Strain normal to the plane of Pd3As (I-4) as a function of biaxial strain in the (001) plane

Using VASP with PBEsol, we search for the biaxial strain in the (001) plane that brings the strain normal to the plane of Pd3As (I-4) to -1.6 % within 0.3 %. The accessible settings are restricted to -2, -1, +1 and +2 %.

At -2 %, the result is 3.1 %. The value is too high. Since a crystal that is stretched in a plane usually gets thinner across it, the next setting is -1 %, which gives 1.5 %. The linear estimate is about +0.9 %. Its nearest available setting, +1 %, returns -1.4 %. This satisfies the tolerance, and the search is complete after three runs.